Problem: which of 12 crystals of four elements has a mean nearest-neighbour distance of 1.880 Å, within 0.020 Å? I calculate the mean nearest-neighbour distance with rigid-ion Morse in LAMMPS 22 Jul 2025, one candidate at a time.

I use the known mean atomic mass of the candidates, given in the following table.

| candidate | structure | mean atomic mass (u) |
|---|---|---|
| BaSr2Ti3O9 | Cmmm | 40 |
| ZrSiGe2O8 | Imm2 | 33 |
| Si2GeSnO8 | P2/m | 31 |
| Mg3ZnSi2O8 | R-3m | 23 |
| Ba2Zr2Ge3O12 | R-3 | 46 |
| CaNiSi2O6 | C2/c | 25 |
| MgCoGeO4 | Imma | 31 |
| Zr2TiGeO8 | Cm | 36 |
| Mg4SiSnO8 | I-4 | 27 |
| BaCaZr2O6 | Imm2 | 46 |
| BaCa3Zr4O12 | P-42m | 41 |
| Si2GeSnO8 | C2/m | 31 |

Among crystals of four elements, a higher mean atomic mass has mostly gone with a larger mean nearest-neighbour distance in earlier results, and this guides my choice.

1. My first choice is BaCa3Zr4O12, which gives 2.182 Å.
2. The result is above the target. Next I try Mg4SiSnO8, whose mean atomic mass is lower (27 u), and obtain 1.815 Å.
3. The result is below the target. Next I try Si2GeSnO8 (P2/m), whose mean atomic mass is higher (31 u), and obtain 1.827 Å.
4. To bring the value up I need a higher mean atomic mass, so I calculate ZrSiGe2O8 (33 u) and find 1.876 Å.

This crystal meets the requirement, and the search ends.